Finding the strain along [001] under uniaxial stress at which the density of Ni2Pd3PtSi3 (Amm2) is 10.200 g/cm³, within 0.004 g/cm³, took several PET-OMAD-S calculations in UPET 0.3.1, which I describe below. Runs are possible only at -2, -1, 0, +1 and +2 %, so that is the set of settings to choose from.

My starting point was 0 %, and the result there was 10.177 g/cm³.

The value so far was too low, and since stretching a crystal usually lowers its density, the next setting had to lie on the side that corrects this. I chose −1 %, which gave 10.200 g/cm³. Since this lies within the tolerance, the search was complete after two runs.